This search looks for the thickness of a film with (110) faces that brings the band gap of AgGaS2 (I-42d) to 2.39 eV within 0.02 eV, using the unnamed code with r2SCAN. The set of settings that can be run is fixed to 6, 10, 14 and 18 Å.

Our first setting is 10 Å, which gives 2.11 eV. Since the result falls short and a single run shows no direction, we check 14 Å as well. There the value is 2.01 eV. The step took us in the wrong direction, so the next run is at 6 Å, on the opposite side. The result is 2.38 eV. Since the value is within the tolerance, the workflow stops at this point.